The strain along [100] under uniaxial stress is varied until the calculated mean nearest-neighbour distance of GaInSb2 (P-4m2) comes within 0.0010 Å of 2.7003 Å. All runs use PBEsol in VASP 6.6.1. The setting can take only the values -2.4, -1.2, 0, +1.2 and +2.4 %, and no others are available for calculation.

The first run, at +2.4 %, gives 2.7139 Å. At this stage the result was too high. It is known that stretching a crystal usually moves its atoms apart. Accordingly, the search moved to +1.2 %, where the calculated value was 2.7104 Å. Drawing a straight line through the two latest results gives about -2.3 % for the target. The run is made at -2.4 %, the nearest available setting, and yields 2.6926 Å. A linear estimate from the last two runs places the target near -0.8 %. The closest available setting is -1.2 %, which gives 2.6999 Å. This satisfies the tolerance. In total the search comprised four runs.